We want to find the strain along [100] under uniaxial stress at which GaIn7Te4Se4 (Pm) has a transverse strain of −0.596 %, with a tolerance of 0.060 %. To do this, we run rev-vdW-DF2 calculations in VASP 6.6.1 at several settings. The available settings are -2, -1, +1 and +2 %. Any answer therefore has to be one of these values.

At −2 %, the starting point, the calculation yields 0.637 %.
The result so far is too high. Since a crystal that is stretched in one direction usually shrinks across it, the next setting should lie on the side that corrects this, so we ran +1 %, which gave −0.301 %.
Drawing a straight line through the last two results, we expect the target near +1.9 %. We take the closest setting we can, +2 %, and get −0.612 %.
This meets the target within the tolerance, and the search stops here. All together, three runs were made.